We want to find the share of Si replaced by Ge at which SiO2 (Fd-3m) has a density of 2.63 g/cm³, give or take 0.03 g/cm³. The runs use PBE in VASP 6.6.1. Only the settings 0, 25, 50, 75 and 100 % can be computed, and the search is restricted to these values.

A first run at 100 % yields 2.72 g/cm³.
Because the first run already sat at the end of the range and came out too high, every remaining setting lies on one side of it. We therefore continued with 50 % and obtained 2.37 g/cm³.
Since the results at 50 % and 100 % bracket the target, the next run is at 75 %, between the two. This gives 2.56 g/cm³.
No setting reaches the target of 2.63 g/cm³ within the tolerance. The neighbouring settings 75 % and 100 % give results on either side of it, but neither is close enough. The closest is 75 %, with 2.56 g/cm³. A straight line between the two results reaches the target at about 86 %.